Finding the pressure that gives NbNiSi4 (F222) a target change in volume per atom

Which pressure brings the change in volume per atom of NbNiSi4 (F222) to -4.5 %, within 0.2 %? The answer is sought with PET-MAD-S 1.6 in UPET. Calculations are available only at the following settings: 2, 4, 6 and 8 GPa.

At 6 GPa, the result is -3.4 %.

This is too high, and one run does not show which way to go. A second run at 2 GPa gives -1.2 %.

The linear estimate from the last two runs is about 8.0 GPa. We take 8 GPa, the nearest setting available, and obtain -4.4 %.

The search is complete, since the result now meets the target of -4.5 % within the tolerance. It used three runs.